Which biaxial strain in the (100) plane gives TaNi2 (I4/mmm) a density of 12.313 g/cm³, to within 0.010 g/cm³? Calculations with PBE in VASP are used to find out. Consider only 0, +0.75, +1.5 and +2.25 %, since runs at any other setting are not possible here.

A first calculation at 0 % gives 12.450 g/cm³.

With the value too high, the next setting is chosen on the side indicated by the fact that stretching a crystal usually lowers its density. This is +1.5 %, and the result is 12.333 g/cm³.

The last step went the right way but not far enough. The next run is at +2.25 %, further on, and gives 12.285 g/cm³.

No available setting meets the tolerance. The target 12.313 g/cm³ falls between the results for +1.5 % and +2.25 %, which are adjacent settings. The closest result is 12.333 g/cm³, at +1.5 %. A straight line between the two results gives about +1.81 % for the target.